Searching crystals that contain aluminium for a crystal with a target Young's modulus

Goal: a Young's modulus of 229 GPa (tolerance 6 GPa) among 12 crystals that contain aluminium. Method: PET-OMat-S in UPET 0.3.1, one candidate per run. For each candidate, the mean nearest-neighbour distance from earlier calculations is as follows.

```
candidate    structure  mean nearest-neighbour distance (Å)
Al5Sb3AsP           Cm                                 2.52
Al2In2BiP3        Amm2                                 2.50
YSc2AlN4        I4/mmm                                 2.16
Al3Rh5            Cmmm                                 2.58
Al2GaIn5As8         Pm                                 2.56
Sc4Al3Ru         Im-3m                                 2.88
Nb2AlN        P6_3/mmc                                 2.37
Al2InSb2As       I-4m2                                 2.64
Al2GaIn3N6          Cm                                 1.98
Al2SbP            Pmm2                                 2.48
ScAl2BiO6           R3                                 1.97
AlIn3As2P2          Pm                                 2.51
```

Among crystals that contain aluminium, earlier results indicate that a larger mean nearest-neighbour distance usually comes with a lower Young's modulus. This tells me which candidate to try.

I started with AlIn3As2P2 and obtained 79 GPa. To bring the value up, I picked Al2GaIn3N6, with a smaller mean nearest-neighbour distance (1.98 Å), and got 199 GPa. The result is below the target. Next came ScAl2BiO6, with a smaller mean nearest-neighbour distance of 1.97 Å, which gave 226 GPa. This is the crystal the search was meant to find, and no further candidates need checking.